The density of NiPdSi2 (Pmc2_1) is to be brought to 6.772 g/cm³, within 0.005 g/cm³, by choosing the biaxial strain in the (100) plane. The calculations use MACE with MACE-MPA-0. Calculations can be done at 0, +1, +2 and +3 % and at no other setting.

Starting at 0 %, the result is 6.860 g/cm³. It is known that stretching a crystal usually lowers its density. With the current value too high, the search continues at +2 %, which yields 6.800 g/cm³. A linear estimate from the last two runs puts the target at about +2.9 %. The nearest available setting, +3 %, gives 6.770 g/cm³. This is within the tolerance, and the search ends.